For MoSnSe2S2 (P-6m2), runs with rev-vdW-DF2 in VASP search for the biaxial strain in the (0001) plane that brings the volume per atom to 22.318 Å³, within 0.050 Å³. Runs are possible only at 0, +1, +2 and +3 %.

With 0 % as the starting point, the value is 21.352 Å³. Next is +2 %, chosen because stretching a crystal usually gives it more volume and the value so far is too low. It gives 21.988 Å³.

From the last two results, a straight line suggests roughly +3.0 %. The nearest choice is +3 %, which gives 22.303 Å³. The target of 22.318 Å³ is met within the tolerance, and the search is complete after three runs.